The strain along [100] under uniaxial stress at which the volume per atom of PtSi2SnC2 (Imm2) reaches 14.556 Å³, within 0.010 Å³, was sought by calculations at the PET-OMat-S level with UPET. For this search, computations are limited to the settings -1, 0, +1 and +2 %.

The search was started at 0 %. The result was 14.381 Å³. So far the result is too low. It is known that stretching a crystal usually gives it more volume. Accordingly, +1 % is chosen as the next setting, and 14.472 Å³ is obtained. Drawing a straight line through the last two points yields about +1.9 % for the target. The next run was therefore performed at +2 %, giving 14.560 Å³. The target of 14.556 Å³ is thus met within the tolerance, and the search is ended after three runs.